Goal: a volume per atom of 11.9 Å³ for Hf2N2O (C2/m), within 0.1 Å³, by varying the biaxial strain in the (001) plane. All runs use PBEsol in VASP. The available settings are -2, -1, 0, +1 and +2 %. Runs at other settings are not possible.

Run 1 at 0 %: 11.6 Å³. With the value too low, the search moves toward +1 % because stretching a crystal usually gives it more volume. That run gives 11.7 Å³. Drawing a straight line through the last two runs puts the target at about +3.0 %. The run at +2 %, nearest to it, gives 11.9 Å³. With this result inside the tolerance, the search for 11.9 Å³ is complete.